### CoH2O2 (P-3m1): finding the biaxial strain in the (0001) plane that gives a chosen in-plane stress

I looked for the biaxial strain in the (0001) plane at which CoH2O2 (P-3m1) has an in-plane stress of -2.52 GPa, allowing 0.30 GPa either way, and used optB88-vdW in SIESTA for every run. The available settings are -1.6, -0.8, +0.8 and +1.6 %. No runs are possible between or beyond these values.

The first run, at +0.8 %, gave 1.29 GPa. At this point the result was too high. It is known that more stretching needs more tensile stress, and that told me which side to search on. The next setting was -0.8 %, with a result of -1.41 GPa. The last two runs put the target at about -1.46 % on a straight line. At -1.6 %, the nearest available setting, I got -2.67 GPa. Since this lies within the tolerance, no further runs were needed. The search took three runs in total.